The aim is to find which of 14 films that contain cadmium has a band gap of 0.628 eV, within 0.080 eV, calculating one candidate at a time with PBE in VASP.

From earlier calculations, mean nearest-neighbour distance is already known for each candidate:

```
candidate	crystal structure	film	mean nearest-neighbour distance (Å)
Zn2CdTe3(11-20)	P3m1	8.9 Å	2.6665
BaCd2Sb2(11-20)	P-3m1	4.9 Å	2.9847
Zn3Cd2Te3Se2(11-20)	R3m	4.4 Å	2.5477
Cd2SeS(100)	Pmn2_1	8.6 Å	2.5467
CdSnO3(100)	C2/m	17.4 Å	2.0954
BaCdSbF(100)	P4/nmm	4.6 Å	2.6885
MgZn2CdTe4(010)	Cm	11.2 Å	2.6892
SrCdGeTe4(100)	–	13 Å, Te at the surface	2.7828
InCd3(10-10)	R-3m	5.8 Å	2.9181
ZnCdTe2(11-20)	P3m1	6.8 Å	2.6800
Mg2CdO3(010)	Immm	4.5 Å	2.1687
CdPt2Sn(11-20)	P-6m2	8.3 Å	2.7087
CaCdF4(100)	Pmmn	5.8 Å	2.3173
BeCd2Se2S(010)	Imm2	12.3 Å	2.3521
```

Guiding the choice is a rule from earlier results for films that contain cadmium: as mean nearest-neighbour distance rises, band gap mostly falls.

The search begins with Cd2SeS(100), which gives 1.507 eV. Too high. Next is SrCdGeTe4(100), whose mean nearest-neighbour distance of 2.7828 Å is larger, with a result of 0.622 eV. That matches 0.628 eV closely enough, so the search stops after two runs.